For Hf3N4 (I-43d), the share of Hf replaced by Ge is sought at which the density equals 6.482 g/cm³ to within 0.300 g/cm³. The runs were made in the unnamed code with PBEsol. Calculations can be carried out only at the following settings: 0, 33.3, 66.7, 83.3 and 100 %.

A first run was made at 33.3 %, giving 9.159 g/cm³.

A second run at 0 % was needed, because the value was too high and one run alone gives no direction. It yielded 13.353 g/cm³.

According to a straight line through the last two points, the target lies at about 55 %. A run at the nearest setting, 66.7 %, yielded 7.830 g/cm³.

The linear estimate based on the last two runs is about 83 %. Since 83.3 % is the nearest available setting, it was chosen, giving 6.479 g/cm³.

The value is accepted, since it falls within the tolerance of the target. The search ends after four runs.